### PdTe2 (CdI2 type): choosing the strain along [11-20] under uniaxial stress to obtain a given Fermi velocity

To find the strain along [11-20] under uniaxial stress that brings the Fermi velocity of PdTe2 (CdI2 type) to 7.001 ×10⁵ m/s within 0.010 ×10⁵ m/s, a series of PBEsol calculations was run in Quantum ESPRESSO. Calculations are, however, available only at -4.5, -3, -1.5 and 0 %, so the answer must be drawn from these settings alone.

We begin at -1.5 %, which gives 6.809 ×10⁵ m/s.

The value falls short of the target. Since one run alone does not reveal the direction of change, a further calculation is performed at -4.5 %, yielding 6.995 ×10⁵ m/s.

This agrees with the target of 7.001 ×10⁵ m/s to within the tolerance, and the search ends after two runs.